## A search over crystals of space group Pm that contain germanium for a chosen mean nearest-neighbour distance

Which of 9 crystals of space group Pm that contain germanium has a mean nearest-neighbour distance of 2.4969 Å, give or take 0.0300 Å? To answer this, we calculate the mean nearest-neighbour distance of one candidate after another, using MACE-MPA-0 in MACE. Below you find the mean atomic mass of each candidate, taken as known before the search starts.

| candidate | mean atomic mass (u) |
|---|---|
| Pt3IrSi3Ge | 117 |
| CoCuSiGe | 56 |
| V5Ni4Pt4Ge3 | 93 |
| Ge3P2N2 | 44 |
| Ge2SiN4 | 33 |
| Si2GeSn3N8 | 43 |
| CoNi2AgGe4 | 72 |
| Li4Mg2SiGeO8 | 19 |
| HfTaSiGe | 115 |

Earlier results for crystals of space group Pm that contain germanium show that those with a higher mean atomic mass mostly have a larger mean nearest-neighbour distance, and we use this to guide the choice of candidates.

We start with Li4Mg2SiGeO8, whose mean nearest-neighbour distance comes out as 1.8183 Å.

That falls short of the target, so we move to V5Ni4Pt4Ge3, which has a higher mean atomic mass of 93 u. The calculation gives 2.5017 Å.

With this result the search is over, because this crystal is the one being sought.